### Finding a crystal with a set ionisation energy among sheets that contain sulfur

The question is which of 11 sheets that contain sulfur has an ionisation energy of 7.1 eV, within 0.1 eV. I answer it by calculating the candidates one after another with HSE06@PBE in GPAW 26.7.0. All structures were relaxed beforehand with PBE+D3(BJ), and I kept them fixed for the calculations reported here. The table below gives the band gap of each candidate, as known from earlier calculations.

| candidate | form | band gap (eV) |
|---|---|---|
| ZrS2 | 3 layers | 2.0 |
| Hf2Se3S | 3 layers | 1.3 |
| Bi2S2O | 2 layers | 0.9 |
| SiS2 | 2 layers | 4.3 |
| BiSbS2I2 | single layer | 2.4 |
| ReSeS | 2 layers | 1.8 |
| Zr3HfS8 | single layer | 2.1 |
| NbS2Cl2 | single layer | 2.5 |
| PtS2 | turned 180°, S over S | 2.1 |
| Sb2SeSI2 | 2 layers | 2.1 |
| MoTeS | 4 layers | 0.5 |

Among sheets that contain sulfur, earlier results show that a larger band gap mostly goes with a higher ionisation energy. I let this guide which candidate to try. The first candidate is ZrS2, with an ionisation energy of 6.9 eV. The value is too low. So the next pick is BiSbS2I2, whose band gap is larger, at 2.4 eV. It gives 6.7 eV. For BiSbS2I2 the value moved the wrong way, contrary to what the rule of thumb suggests. So the band gap does not decide everything, and I carry on. Since the result is too low, I moved to NbS2Cl2, whose band gap is larger at 2.5 eV. The result is 6.0 eV. The rule of thumb failed for NbS2Cl2, whose result moved away from the target. The band gap alone does not settle it, so the search continues. Since the result is too low, I moved to SiS2, whose band gap is larger at 4.3 eV. The result is 7.2 eV. This crystal is the one that matches the target of 7.1 eV, so the search is complete.